This search looks for the pressure giving AlIn2Te2S2 (P3m1) a volume per atom of 26.7 Å³, with a tolerance of 0.1 Å³. Each run is a PBE+D3(BJ) calculation in CP2K 2026.2. For reference, the available settings are 0, 1.5, 3 and 4.5 GPa, and no others.

Starting at 0 GPa, the result is 27.5 Å³. 3 GPa was chosen next because pressure lowers the volume per atom and the last value was too high. It comes out at 26.0 Å³. Drawing a straight line through the last two points puts the target near 1.6 GPa. We run the nearest available setting, 1.5 GPa, and get 26.7 Å³. That is within the tolerance of the target, so the search stops here after three runs.